The question is at which biaxial strain in the (10-10) plane the density of LaYAl2O6 (R32) reaches 5.885 g/cm³, within 0.010 g/cm³. We answer it with MACE-MPA-0 calculations in MACE. For this question, the choice is limited to -3, -2, -1 and 0 %, since those are the only settings at which runs are possible.

The first run, at -3 %, gives 6.045 g/cm³.

At this point the result is too high. It is known that stretching a crystal usually lowers its density. Following that, the next run uses -1 %, and the value there is 5.884 g/cm³.

This falls inside the tolerance, so no further runs are needed. In total the search took two runs.

An interpolation between the runs places an exact 5.885 g/cm³ at about -1.01 %.